Which of 8 crystals of space group Cm has a formation energy of −1.11 eV/atom, within 0.05 eV/atom? We calculate the formation energy one candidate at a time with PBE in CP2K. Earlier calculations give the volume per atom of each candidate, listed below.

\begin{tabular}{lr}
\hline
candidate & volume per atom (Å³) \\
\hline
W2MoSi3Ge3 & 14.6 \\
YSc3AlN5 & 11.7 \\
HfSi3SnC3 & 14.5 \\
Si3Ge3Sn2 & 25.5 \\
In5AsP3N & 24.8 \\
Si7Ge3SnC5 & 14.8 \\
Si6GeC5 & 11.8 \\
Al2GaN3 & 11.0 \\
\hline
\end{tabular}

Earlier results for crystals of space group Cm show that those with a larger volume per atom mostly have a higher formation energy, which guides our choice among them. We start with Si7Ge3SnC5, which gives 0.46 eV/atom. The result is above the target. Next is Al2GaN3, with a smaller volume per atom of 11.0 Å³, giving −1.12 eV/atom. This crystal is the one we were looking for, and the search ends here after two runs.